We had 10 crystals that contain silicon and wanted one with a maximum zone-centre phonon frequency without LO shift of 515 cm⁻¹, give or take 20 cm⁻¹. Each candidate took its own r2SCAN+D3(BJ)-ATM calculation in the unnamed code, one after the other.

The table below gave the mean nearest-neighbour distance for every candidate, taken from earlier calculations.

```
candidate,structure,mean nearest-neighbour distance (Å)
MgSiAs2,I-42d,2.4147
LuTaSi2O8,I-4m2,1.7069
Cs2SiF6,Fm-3m,2.0247
YTaSi2O8,I-4m2,1.7128
MgSiO3,C2/m,1.6934
SiSeS,P3m1,2.3696
Hf2SiSnO8,I-4m2,1.8314
Ti2SiGeO8,I-4m2,1.7232
TiSiO4,P-42_1m,1.7990
Si3SnO8,Immm,1.7954
```

The choice was guided by earlier results for crystals that contain silicon, where those with a larger mean nearest-neighbour distance mostly had a lower maximum zone-centre phonon frequency without LO shift.

First up was Ti2SiGeO8. Its maximum zone-centre phonon frequency without LO shift was 987 cm⁻¹.

Since the result was above the target, we moved to a larger mean nearest-neighbour distance and took SiSeS (2.3696 Å), which gave 524 cm⁻¹.

So this was the crystal we had been looking for.